The task is to bring the ionisation energy of BiSb3Se6 (single layer) to 5.65 eV, within 0.01 eV, by changing the biaxial strain in its plane. Each run is a WC calculation in PySCF 2.15.1. Before these calculations, all structures had been relaxed with PBEsol. The available settings are 0, +0.75, +1.5 and +2.25 %. Runs at any other setting are not possible.

The first run, at +1.5 %, gives 5.74 eV. The value is too high. We do not yet know the direction, so a second run is made at +0.75 %. The result is 5.70 eV. A straight line through the last two runs reaches the target at about -0.19 %. The nearest available setting is 0 %. It gives 5.66 eV. That is close enough. 0 % gives 5.66 eV, which matches the target of 5.65 eV.

The following table collects the runs described above. The first run made is at the top.

\begin{tabular}{lr}
\hline
strain (\%) & ionisation energy (eV) \\
\hline
1.5 & 5.74 \\
0.75 & 5.70 \\
0 & 5.66 \\
\hline
\end{tabular}